# Adjustment of biaxial strain in the (001) plane to reach a set density of states near the Fermi level for RuO2 (rutile)

The question was at which biaxial strain in the (001) plane the density of states near the Fermi level of RuO2 (rutile) would be 0.759 states/eV per atom, with a tolerance of 0.010 states/eV per atom. It was answered by runs with PBEsol in VASP. Only the settings 0, +1, +2 and +3 % were open to calculation.

Starting at 0 %, the calculation returned 0.568 states/eV per atom. The first run, at an extreme setting, had fallen short of the target. With only one direction open, +1 % came next. Its result was 0.604 states/eV per atom.

The change was in the right direction but too small. A run further along, at +2 %, gave 0.664 states/eV per atom. The straight line through the two most recent results crossed the target near +3.6 %. At +3 %, the nearest available setting, the result was 0.764 states/eV per atom. With 0.764 states/eV per atom at +3 %, the target of 0.759 states/eV per atom was met after four runs.